**Finding a crystal with a given band gap among crystals of space group I-42m that contain antimony**

We seek, among 10 crystals of space group I-42m that contain antimony, a crystal with a band gap of 1.1 eV. A deviation of 0.1 eV is accepted. Each candidate is calculated separately with HSE06@PBE, using GPAW 26.7.0. Before these calculations, all structures were relaxed with PBEsol.

Below, the candidates appear with their known mean atomic mass.

| candidate | mean atomic mass (u) |
|---|---|
| Al3GaSb4 | 79.71 |
| KAg2SbTe4 | 110.87 |
| B4Sb2AsP | 49.08 |
| Al4SbAs3 | 56.81 |
| Al2GaInSb4 | 90.69 |
| LiHf2SbO6 | 58.17 |
| NaAg2SbTe4 | 108.86 |
| KNa2SbS4 | 41.88 |
| Al4Sb3P | 63.02 |
| Al4Sb2AsP | 57.17 |

For crystals of space group I-42m that contain antimony, earlier results indicate that the mean atomic mass and the band gap tend to move in opposite directions. This informs which candidate to try.

The search starts with B4Sb2AsP, which gives 1.3 eV.

Too high. We move to a higher mean atomic mass and select Al4SbAs3, with 56.81 u. There the value is 1.7 eV.

The result for Al4SbAs3 moved away from the target, against the rule of thumb. The mean atomic mass is not all that counts. The search continues. A value above the target calls for a crystal with a higher mean atomic mass. The choice falls on Al3GaSb4 (79.71 u), which yields 1.4 eV.

A straight line through the last two results puts the target at a mean atomic mass of about 102.61 u. Of the remaining candidates, NaAg2SbTe4 comes nearest, at 108.86 u. It gives 0.8 eV.

A straight line through the two latest results suggests a mean atomic mass of about 94.28 u. Since Al2GaInSb4 lies nearest, at 90.69 u, it is calculated next. The value is 1.1 eV.

The search is complete after five runs. This is the crystal sought.